Using PBEsol in GPAW 26.7.0, I looked for the pressure at which the maximum atomic spin moment of Fe6CuSn4 (R-3m) equals 2.054 μB to within 0.010 μB. Only the following settings could be computed: 0, 5, 10 and 20 GPa.

At 0 GPa, the result is 2.116 μB.

At the edge of the available range, the first setting gives a value above the target. The search is thus restricted to one side. Setting 5 GPa is tried next and yields 2.054 μB. That result lies within the tolerance, so two runs were all it took.